### Screening crystals that contain tin for a specified minimum direct gap

The question was which of 12 crystals that contain tin has a minimum direct gap of 1.6 eV, within 0.1 eV. The minimum direct gap was calculated with PBE+D3(BJ) in the unnamed code, for one candidate at a time. The table below gives the volume per atom for each candidate, as obtained in earlier calculations.

| candidate | structure | volume per atom (Å³) |
|---|---|---|
| SnO | Cmce | 17.614 |
| Zr3SnSe7S | P3m1 | 24.369 |
| SnBr2F2 | Cmmm | 28.271 |
| MgSnO3 | P4mm | 13.898 |
| Mg2SiSnO6 | R3 | 10.059 |
| TiSn2Se3S3 | P3m1 | 22.680 |
| ZrSnS4 | P-3m1 | 22.160 |
| PtSnSe2S2 | C2/m | 22.503 |
| GeSnSe2S2 | Pm | 22.425 |
| ZnCdSn2O4 | P4/nmm | 15.524 |
| Hf2SnSe6 | P-3m1 | 24.815 |
| Sn3Se4S2 | P-3m1 | 24.538 |

The candidates were chosen with the help of earlier results for crystals that contain tin, in which a larger volume per atom mostly goes together with a smaller minimum direct gap. The first candidate taken was Mg2SiSnO6, and its minimum direct gap came out as 3.6 eV. To bring the result down, PtSnSe2S2 was taken next, as its volume per atom of 22.503 Å³ is larger. It gave 1.0 eV. A linear estimate from the last two results places the target at a volume per atom of about 19.631 Å³. The nearest remaining candidate is SnO, at 17.614 Å³, which gave 1.6 eV. This crystal is therefore the one that was looked for, and the search was ended there.